To identify a crystal with a volume per atom of 23.2 Å³ (tolerance 0.6 Å³) among 11 crystals that contain indium, candidates were calculated sequentially with PET-OMAD-S in UPET. Known values of the mean atomic mass for all candidates are given in the following table.

```
candidate	structure	mean atomic mass (u)
Al2Ga3InAs4P2	P1	62
InCd	P4/nmm	114
AlIn5P6	P31m	66
Ga2InAs3	P3m1	80
Nb3In	Fm-3m	98
Al2In2SbAs2P	Amm2	73
InB2PN2	P3m1	33
Y3Sc2InSb6	P3m1	100
In6Sb5N	P31m	109
InCuSe2	I-42d	84
Sc4Al2InN7	Cm	32
```

Among crystals that contain indium, a higher mean atomic mass has mostly been found together with a larger volume per atom in earlier results. This trend is used to select candidates. First run: Ga2InAs3, with a volume per atom of 24.6 Å³. Since the value is above the target, Al2In2SbAs2P is chosen next for its lower mean atomic mass of 73 u. It yields 26.2 Å³. For Al2In2SbAs2P, the value shifted in the wrong direction. The mean atomic mass therefore does not determine the result alone, and further candidates are needed. Since the value is above the target, Al2Ga3InAs4P2 is chosen next for its lower mean atomic mass of 62 u. It yields 22.7 Å³. With this result the target of 23.2 Å³ is met. This is the crystal sought.